Which of 12 crystals that contain scandium has an elastic constant C11 of 64 GPa, within 1 GPa? The elastic constant C11 is calculated with rVV10 in the unnamed plane-wave code for one candidate at a time.

Earlier calculations give the formation energy of each candidate, listed in the following table.

| candidate | structure | formation energy (eV/atom) |
|---|---|---|
| ScGeSnSbTe5 | P3m1 | −0.440 |
| ScSiSe3 | P-31m | −1.019 |
| Sc4GeTe7 | P-3m1 | −0.963 |
| Sc2Te2Se | R-3m | −1.305 |
| Sc2Ge2Te5 | P-3m1 | −0.666 |
| Sc2Ge2S5 | P-3m1 | −1.277 |
| Sc2PbTe4 | R-3m | −0.904 |
| ScGe2SbTe5 | P3m1 | −0.402 |
| Sc2SnTe4 | R-3m | −0.879 |
| Sc2Ge2Se5 | P-3m1 | −1.006 |
| ScSiTe3 | P-31m | −0.643 |
| Sc2TeSe2 | R3m | −1.467 |

Within crystals that contain scandium, earlier results link a higher formation energy to a smaller value of elastic constant C11 in most cases. The candidates are chosen accordingly.

The calculation for Sc2Te2Se, taken first, yields 80 GPa. To bring the value down, the next candidate is Sc2PbTe4, with a higher formation energy of −0.904 eV/atom. Its result is 65 GPa. This is the crystal that was looked for, and the search ends.